# Finding a target cohesive energy among crystals of three elements

The question was which of 12 crystals of three elements had a cohesive energy of 2.2 eV/atom, within 0.1 eV/atom. It was answered by RPA@HF calculations in VASP, one candidate after another. Relaxed structures were taken from prior r2SCAN calculations. Each candidate's mean atomic mass was known beforehand, as listed here.

<table>
<tr><th>candidate</th><th>mean atomic mass (u)</th></tr>
<tr><td>LiAlS2 (I-42d)</td><td>25</td></tr>
<tr><td>NaPN2 (I-42d)</td><td>20</td></tr>
<tr><td>MgCN2 (R-3m)</td><td>16</td></tr>
<tr><td>LiInTe2 (P3m1)</td><td>94</td></tr>
<tr><td>GaAlN2 (Pmc2_1)</td><td>31</td></tr>
<tr><td>ZnSiO3 (R3c)</td><td>28</td></tr>
<tr><td>SiC3N4 (Pm)</td><td>15</td></tr>
<tr><td>GaAlN2 (P3m1)</td><td>31</td></tr>
<tr><td>MgCdTe2 (P-3m1)</td><td>98</td></tr>
<tr><td>CuPN2 (I-42d)</td><td>31</td></tr>
<tr><td>AlSbO3 (R3m)</td><td>39</td></tr>
<tr><td>LiAlO2 (I-42d)</td><td>16</td></tr>
</table>

The choice of the next candidate was guided by earlier results for crystals of three elements: in these, a higher mean atomic mass was mostly found together with a lower cohesive energy.

1. The search started from LiAlS2, which gave 4.0 eV/atom.
2. This was too high, so a crystal with a higher mean atomic mass came next: LiInTe2, with a mean atomic mass of 94 u. It gave 2.5 eV/atom.
3. The result was above the target, and the next candidate was chosen with a higher mean atomic mass. This was MgCdTe2 (98 u), which gave 2.2 eV/atom.

With this, the crystal matching 2.2 eV/atom had been found, after three runs.